Which of the 17 crystals that contain zirconium has a density within 0.200 g/cm³ of 8.379 g/cm³? I calculated the candidates in turn with SevenNet-l3i5, using SevenNet. Below, the candidates are listed with their mean atomic mass, known in advance.

```
candidate           mean atomic mass (u)
Zr2HfN3 (I4/mmm)                   67.16
ZrZnNi4 (F-43m)                    65.23
Sr3ZrRuO7 (I4mm)                   47.26
Zr2Pb2N3F3 (Pmmm)                  69.59
ZrHfNb2O8 (P422)                   48.63
ZrTiSi2N4O2 (P1)                   28.33
Zr2HfTaO8 (Amm2)                   55.82
Zr3Hf2O10 (R-3m)                   52.71
BaCaZr2O6 (Cmmm)                   45.59
SrCaZrTiO6 (F-43m)                 36.28
NaLaZr2O6 (Pmm2)                   44.03
ZrTaCN (R3m)                       74.55
Zr2CN (P-6m2)                      52.12
ZrMoN2 (P-6m2)                     53.80
ZrTiO4 (Cmmm)                      33.85
ZrTi3S8 (C222)                     40.94
LiZr2BiO6 (P4/mmm)                 49.44
```

The choice of the next candidate is guided by earlier results for crystals that contain zirconium, in which a higher mean atomic mass mostly coincided with a higher density.

The first candidate is ZrTiO4, with a calculated density of 4.678 g/cm³. The value is too low. Moving to a higher mean atomic mass, the next candidate was Zr2HfTaO8, with 55.82 u, and it gave 8.150 g/cm³. That is too low, so the next candidate should have a higher mean atomic mass: ZrZnNi4, at 65.23 u. It gave 8.348 g/cm³. That matches the target of 8.379 g/cm³, so this crystal is the one looked for.